Selecting from elemental crystals by target elastic constant C11

Among 10 elemental crystals, the task is to find a crystal whose elastic constant C11 is 179.7 GPa to within 3.0 GPa. The elastic constant C11 is calculated with PBE+D3, in CP2K, candidate by candidate.

Earlier calculations supply the volume per atom for the candidates, tabulated here.

```
candidate  structure  volume per atom (Å³)
In            I4/mmm                26.698
Ge           diamond                23.741
Te            P3_121                33.383
Ca               bcc                44.215
Cd              R-3m                23.382
In               bcc                27.100
Te            P3_221                33.428
Se            P3_121                25.720
As             Pm-3m                20.169
Sn            I4/mmm                27.836
```

The choice is guided by earlier results for elemental crystals: where the volume per atom is larger, the elastic constant C11 is mostly lower. Starting with Te (P3_221), the calculated elastic constant C11 is 52.2 GPa. The result falls short, so a smaller volume per atom is tried: As, at 20.169 Å³, gives 180.4 GPa. The search ends with this crystal, which meets the target after two runs.